### Tuning the mean nearest-neighbour distance of AlB2PN2 (I-4m2) through the biaxial strain in the (001) plane

Target: a mean nearest-neighbour distance of 1.7754 Å for AlB2PN2 (I-4m2), within 0.0030 Å. The biaxial strain in the (001) plane is varied in PET-MAD-S 1.6 runs with UPET. The only available settings are -2.4, -1.2, 0, +1.2 and +2.4 %.

The search starts at −2.4 %, which gives 1.7511 Å. The value so far is too low. Since stretching a crystal usually moves its atoms apart, the next run uses 0 %, which gives 1.7765 Å. The result is within tolerance, which ends the search after two runs. Interpolation between the runs puts exactly 1.7754 Å at about −0.10 %.